### Search over biaxial strain in the (0001) plane for a target density of Ni2BiAs (P-6m2)

Wanted is the biaxial strain in the (0001) plane at which the density of Ni2BiAs (P-6m2) comes to 10.24 g/cm³, give or take 0.01 g/cm³. The answer comes from calculations with PBEsol in GPAW. The available settings are limited to -1.5, -0.75, 0, +0.75 and +1.5 %.

The first run is at 0 % and gives 10.17 g/cm³. So far the value is too low. It is known that stretching a crystal usually lowers its density. This points to -0.75 % as the next setting. The result is 10.21 g/cm³.

A linear estimate from the last two runs puts the target at about -1.31 %. The closest setting on offer is -1.5 %. It gives 10.24 g/cm³. This meets the target of 10.24 g/cm³. The search took three runs.